The Young's modulus should be 90.38 GPa, within 9.00 GPa. Candidates: 9 crystals of the CsCl type, calculated in turn with r2SCAN+rVV10 in VASP.

The candidates and their mean nearest-neighbour distances, as found in earlier calculations, are as follows.

| candidate | mean nearest-neighbour distance (Å) |
|---|---|
| RbAu | 3.4992 |
| MgAu | 2.8198 |
| AlRh | 2.5764 |
| AlIr | 2.5891 |
| AlNi | 2.4743 |
| AlRu | 2.5804 |
| MgAg | 2.8462 |
| AlCo | 2.4386 |
| CuPd | 2.5743 |

Among crystals of the CsCl type, a larger mean nearest-neighbour distance has mostly gone with a lower Young's modulus in earlier results. The search uses this to pick candidates.

First candidate: CuPd, Young's modulus 147.73 GPa. Above target. Next is MgAu, with a larger mean nearest-neighbour distance of 2.8198 Å: 93.65 GPa. The result is close enough to 90.38 GPa, and the search ends with this crystal.